Question: which of 10 crystals that contain hafnium has a mean nearest-neighbour distance of 2.09 Å, within 0.02 Å? The mean nearest-neighbour distance is calculated with PBEsol in VASP, one candidate at a time.

The table lists the mean atomic mass of all candidates, known beforehand.

```
candidate,structure,mean atomic mass (u)
HfTiN2,C2/m,63.6
SrHfTiPbO6,I-4,61.7
ZrHf3Si4S4,I4mm,72.3
Zr3HfSe8,R-3m,90.3
LaYHf2O7,Imma,63.3
Hf3VC4,Pm-3m,79.3
HfSi3C4,P-4m2,38.8
Hf2TiNiSi8,Pm,57.4
HfH2,I4/mmm,60.2
ZrHfGeO6,P3m1,48.7
```

Trend for crystals that contain hafnium: higher mean atomic mass, mostly larger mean nearest-neighbour distance. Used to guide the search.

Starting with ZrHf3Si4S4 gives a mean nearest-neighbour distance of 2.57 Å. The result is above the target. HfSi3C4 has a lower mean atomic mass (38.8 u) and is tried next. It gives 1.93 Å. The last two results, joined by a straight line, point to a mean atomic mass of about 47.2 u. ZrHfGeO6, at 48.7 u, is the closest left. It gives 2.10 Å. This is the one that was looked for, with the target of 2.09 Å met.